Question: which of 12 cadmium-doped crystals has a substitution energy of 2.256 eV, within 0.100 eV? Method: PBEsol in Quantum ESPRESSO, one candidate per run.

The distances to the site's neighbours of the candidates come from earlier calculations. They are as follows.

| candidate | crystal structure | defect | mean distance to neighbours (Å) |
|---|---|---|---|
| V3Au | Pm-3n | Cd-doped, cell of 32 atoms | 2.718 |
| InCuSe2 | I-42d | Cd-doped, cell of 32 atoms | 2.622 |
| In | fcc | Cd-doped, cell of 27 atoms | 3.279 |
| Li2Ta2PbO7 | I4/mmm | Cd-doped, cell of 24 atoms | 2.197 |
| InN | wurtzite | Cd-doped, cell of 36 atoms | 2.231 |
| InSb | zinc blende | Cd-doped, cell of 32 atoms | 2.783 |
| AgHF2 | R-3m | Cd-doped, cell of 32 atoms | 2.259 |
| Li3N | P6/mmm | Cd-doped, cell of 32 atoms | 2.275 |
| InAg3 | Cu3Au type | Cd-doped, cell of 32 atoms | 2.918 |
| TiPd2WSi4 | P4/mmm | Cd-doped, cell of 32 atoms | 2.885 |
| ScInCu2O4 | P2/m | Cd-doped, cell of 32 atoms | 2.294 |
| In2O3 | Ia-3 | Cd-doped, cell of 40 atoms | 2.254 |

Among cadmium-doped crystals, those with a larger distance to the site's neighbours mostly have a lower substitution energy. The search uses this as a guide.

Cd-doped InSb is calculated first. It gives 0.366 eV. The result is below the target. The next candidate should have a smaller distance to the site's neighbours. Cd-doped ScInCu2O4, at 2.294 Å, gives 1.714 eV. This is too low. A crystal with a smaller distance to the site's neighbours is next: Cd-doped InN, with 2.231 Å. It gives 2.227 eV. This crystal is the match. The search took three runs.